Using VASP 6.6.1 with PBEsol, I looked for the biaxial strain in its plane at which the mean nearest-neighbour distance of MoSeS (single layer) came to 2.448 Å, allowing a deviation of 0.002 Å. The set of settings open to calculation was 0, +1.2, +2.4 and +4.8 %, and nothing else.

I started at 0 %, which gave 2.430 Å. With the result too low, I used the fact that stretching a crystal usually moves its atoms apart to pick the side of the next step. +2.4 % gave 2.447 Å. That was within the tolerance of the target, so the search stopped there.